Which of 13 crystals that contain titanium has a density of 9.4 g/cm³, within 0.3 g/cm³? The density is calculated for one candidate at a time with r2SCAN-L in VASP 6.6.1.

Already available for all candidates is the mean atomic mass, listed here.

| candidate | structure | mean atomic mass (u) |
|---|---|---|
| Ti2AlW | P4_2/mmc | 76.64 |
| ZrTiN2 | P4/mmm | 41.78 |
| TiPt | CsCl type | 121.47 |
| TiSi3O8 | Cmmm | 21.68 |
| Ti3SnC | Pm-3m | 54.86 |
| TiCu4Ir | F-43m | 82.38 |
| Ti2NiW | P4/mmm | 84.57 |
| Ti3C2N | I4/mmm | 30.27 |
| Ti2CuW | P4/mmm | 85.78 |
| TiTaN | P4/nmm | 80.94 |
| MgTiN2 | P3m1 | 25.05 |
| TiRh | P4/mmm | 75.39 |
| Y3TiN4 | Cmmm | 46.33 |

Guiding the choice is a trend seen in earlier results for crystals that contain titanium: a higher mean atomic mass mostly goes with a higher density.

A first calculation, for MgTiN2, yields a density of 3.8 g/cm³.

Since the result is too low, the next candidate has a higher mean atomic mass. Ti2NiW, with 84.57 u, gives 9.5 g/cm³.

Since the result falls within the tolerance of the target, this crystal is the answer and the search ends.